Sought: the biaxial strain in the (001) plane at which Sc3AlIn2N6 (C2/m) has a mean nearest-neighbour distance of 2.1569 Å, within 0.0010 Å. Calculations with MACE-MPA-0+D3(BJ) in MACE 0.3.16. Only the settings -2.4, -1.6, -0.8 and 0 % are available for runs.

First run at 0 % gives 2.1842 Å. The value so far is too high. Since stretching a crystal usually moves its atoms apart, the next setting is -0.8 %, which gives 2.1803 Å.

Correct direction but too small a step. Run at -1.6 % gives 2.1711 Å. By a straight line through the last two runs, the target lies at about -2.83 %. Run at -2.4 %, the nearest available: 2.1563 Å. The search is complete after four runs, as this result lies within tolerance.